### Biaxial strain in the (11-20) plane required for a given volume per atom in GeSn (P-6m2)

For GeSn (P-6m2), the biaxial strain in the (11-20) plane is varied until the volume per atom comes to 30.951 Å³ within 0.070 Å³. Method: PET-OMat-S, program: UPET. Runs are possible only at the following settings: 0, +1, +2 and +3 %.

Run 1, at 0 %: 30.041 Å³. Result so far: too low. It is known that stretching a crystal usually gives it more volume. Accordingly, +2 % was run next and gave 30.964 Å³.

The value is within the tolerance, and the search was stopped here, after two runs. For exactly 30.951 Å³, interpolation between runs gives about +1.97 %.